### Finding the strain along [111] under uniaxial stress that gives CdTe (zinc blende) a chosen phonon-limited hole mobility at 300 K across the stress

We want the phonon-limited hole mobility at 300 K across the stress of CdTe (zinc blende) to come to 84.5 cm²/(V s), give or take 2.0 cm²/(V s), by changing the strain along [111] under uniaxial stress. Each run is a calculation with r2SCAN in VASP 6.6.1. Mobilities combine HSE06 bands (VASP) with GGA electron–phonon couplings (Quantum ESPRESSO). Only the following settings are available for runs: -0.5, 0, +0.5 and +1 %.

At 0 %, the starting point, the result is 87.7 cm²/(V s). The value is above the target. With only one run we do not yet know the direction, so we try +1 % and obtain 115.4 cm²/(V s). That step led away from the target, so we go to the other side, to -0.5 %, and find 83.4 cm²/(V s). This result is close enough to the target of 84.5 cm²/(V s), and we stop here after three runs.